# Screening crystals of 5 elements by bulk modulus

We searched 12 crystals of 5 elements for a bulk modulus of 172.8 GPa (tolerance 5.0 GPa), calculating one candidate after another with PET-OMAD-S in UPET 0.3.1.

Earlier calculations give the volume per atom of each candidate:

| candidate | structure | volume per atom (Å³) |
|---|---|---|
| Si2GeSnPbC3 | Cm | 15.8 |
| Mg3CdHgSe4S | Pm | 26.3 |
| ZrHfTi2Si4Ge4 | C222 | 15.8 |
| BaSrNbAlO6 | F-43m | 12.1 |
| Zn5CdTeSe3S2 | Cm | 23.0 |
| Sc2V2AlGaAs2 | P2_1 | 16.2 |
| Ti2WMoSe2S2 | P3m1 | 15.0 |
| Ga3InSbAs2P | Pm | 24.8 |
| GaAg2BSeS3 | P1 | 18.9 |
| AlAgSiTeSe3 | P1 | 25.3 |
| TiNbAl2W2C2 | P3m1 | 13.4 |
| Mg5CdTe3Se2S | Cm | 29.2 |

Among earlier results for crystals of 5 elements, those with a larger volume per atom mostly have a lower bulk modulus, which guides the choice here. We began with Mg5CdTe3Se2S, which gives 40.9 GPa. Below the target, hence a smaller volume per atom: Ti2WMoSe2S2, with 15.0 Å³, gives 165.8 GPa. Linearly, the target should lie at a volume per atom of about 14.2 Å³. The nearest remaining crystal is TiNbAl2W2C2 (13.4 Å³), which gives 174.1 GPa. This is the crystal sought, so the search ends here.